### TiPdSi2 (P2_1/m): pressure needed for a given lattice parameter b

Target: lattice parameter b of 3.5269 Å for TiPdSi2 (P2_1/m), within 0.0030 Å. Setting to vary: pressure. Calculations with optB88-vdW in SIESTA 5.4.2. Settings are limited to 0, 3, 6 and 9 GPa. Other values cannot be run.

First run at 6 GPa: 3.5043 Å. 3 GPa is next, because pressure usually shortens the lattice parameters and the value so far is too low. It gives 3.5253 Å. That is within the tolerance. We stop here.